Locating the thickness of a film with (001) faces that yields a desired electron affinity for Na4SnS4 (P-42_1c)

Using SIESTA with WC, we search for the thickness of a film with (001) faces that brings the electron affinity of Na4SnS4 (P-42_1c) to 3.69 eV within 0.02 eV. These calculations start from structures relaxed with PBE. The accessible settings are restricted to 3.5, 7, 10.5 and 14 Å.

We start at 10.5 Å and obtain 3.64 eV. With the result below the target and only one point available, a run at 14 Å tests the direction. It returns 3.70 eV. The result is close enough to the target of 3.69 eV, so no further runs are needed.